**Finding the biaxial strain in the (0001) plane that gives C (R-3m) a chosen density**

In this search, the setting that changes is the biaxial strain in the (0001) plane, and the goal is a density of 2.21 g/cm³ for C (R-3m), within 0.01 g/cm³. All runs use rev-vdW-DF2 in Quantum ESPRESSO. It helps to keep in mind that the calculations cover just -2.4, -1.2, 0, +1.2 and +2.4 %, and nothing beyond these settings.

The search opens at 0 %, with a result of 2.25 g/cm³.

It is known that stretching a crystal usually lowers its density. Because the result obtained so far is too high, the next run uses +1.2 %, and it yields 2.19 g/cm³.

Here the search comes up empty. The results for 0 % and +1.2 % lie on either side of 2.21 g/cm³, and there is no setting between them to try. Neither is within the tolerance, though +1.2 % is the closer one, with 2.19 g/cm³. Joining the two results with a straight line gives an estimate of about +0.8 %.